### HfTi2NbSi4 (Pmmm): the pressure for a given lattice parameter a

This search looks for the pressure that gives HfTi2NbSi4 (Pmmm) a lattice parameter a of 3.6154 Å ± 0.0020 Å. The runs are made with r2SCAN in the unnamed code. The available settings are limited to 0, 2, 4 and 6 GPa.

At 0 GPa, the first calculation gives 3.6433 Å. So far the value is too high. It is known that pressure usually shortens the lattice parameters. This points to 4 GPa as the next setting. The result is 3.6155 Å. This matches the target of 3.6154 Å within the tolerance. The search stops here.